Runs with r2SCAN in the unnamed plane-wave code determine at which strain along [0001] under uniaxial stress the volume per atom of HfB2 (P6/mmm) comes to 9.78 Å³, within 0.01 Å³. Calculations can be run at -2.4, -1.6, -0.8 and 0 % only.

The first run, at -0.8 %, gives 9.83 Å³.

The current value is too high. It is known that stretching a crystal usually gives it more volume. The next setting is therefore -2.4 %, giving 9.73 Å³.

A straight line through the last two runs reaches the target at about -1.60 %. The nearest available setting, -1.6 %, gives 9.78 Å³.

That is close enough to the target, so the search stops here.